The task is set for Sc2TeSe2 (single layer). At which biaxial strain in its plane does its ionisation energy come to 5.748 eV, within 0.020 eV? Calculations with PBEsol in GPAW 26.7.0 are used to answer this. Runs are possible only at 0, +1.2, +2.4 and +3.6 %.

At +3.6 %, a first value of 5.864 eV is obtained. Too high a value was returned by the first run. That run had been made at an extreme setting. For this reason the remaining candidates all lie on one side, and +2.4 % is taken next. The result is 5.793 eV. By a linear estimate, about +1.6 % is needed. This is rounded to +1.2 %. There, 5.711 eV is obtained. Between +1.2 % and +2.4 %, no further settings are available. The target of 5.748 eV falls between their results, but neither is within the tolerance. The closer value, 5.711 eV, is given by +1.2 %. By a straight line between the two results, the target would be reached at about +1.7 %.